The pressure at which the mean nearest-neighbour distance of BP (zinc blende) equals 1.90 Å, to within 0.01 Å, is found by calculations in UPET with PET-MAD-S 1.6. Only the following settings are available for calculation: 0, 5, 10 and 20 GPa.

First run: 0 GPa, result 1.97 Å. The value so far is too high. Since pressure usually brings the atoms closer together, the next run uses 5 GPa. It gives 1.95 Å. From the last two runs, a straight line puts the target near 17.5 GPa. Taking the closest setting, 20 GPa, gives 1.90 Å. The deviation from the target 1.90 Å is within the tolerance. The search ends here.